## Crystals of three elements: search for a set band gap

Which of 9 crystals of three elements had a band gap of 1.057 eV, to within 0.100 eV, was determined by calculating one candidate at a time with mBJ in VASP 6.6.1. Structural relaxation had been carried out earlier with a different method, r2SCAN.

The mean atomic mass was already known for every candidate, as listed below.

```
candidate         structure  mean atomic mass (u)
WSnO5                    C2                  54.6
AgNbO3     cubic perovskite                  49.8
Ca3ZnS4               Pm-3m                  39.2
PbZrO3                 Pnma                  69.3
Ga2InAs3               Imm2                  79.8
PdPtTe4              P2_1/c                 135.3
Zr3SnO8                C2/m                  43.4
SiGeO4                   Cc                  27.5
NaMgAs               P4/nmm                  40.7
```

Since earlier results for crystals of three elements had mostly paired a higher mean atomic mass with a smaller band gap, this relation was used to pick the next candidate.

The first candidate was Ca3ZnS4, with a band gap of 1.342 eV.

This was too high, so a crystal with a higher mean atomic mass came next: Zr3SnO8, with 43.4 u. It gave 3.855 eV.

Zr3SnO8 did not follow the expected trend. Its result lay further from the target, showing that more than the mean atomic mass mattered, and the search continued from there. Since the value was above the target, the search moved to a higher mean atomic mass with Ga2InAs3, at 79.8 u, which gave 1.041 eV.

The result matched the target of 1.057 eV within the tolerance, so this crystal was the one sought.